For TiO2 (I4_1/amd), the question is which strain along [001] under uniaxial stress yields a band gap of 2.05 eV within 0.01 eV. Calculations with PBEsol, carried out in Quantum ESPRESSO, provide the answer. Calculations are available only at the following settings: -2.4, -1.2, 0, +1.2 and +2.4 %.

Starting at 0 %, the result is 2.10 eV. Being above the target, this result calls for a second run to fix the direction. At +2.4 %, the value is 2.21 eV. A straight line through the last two runs reaches the target at about −1.1 %. The nearest available setting is −1.2 %, which gives 2.05 eV. With the result now inside the tolerance, the search ends. It required three runs in all.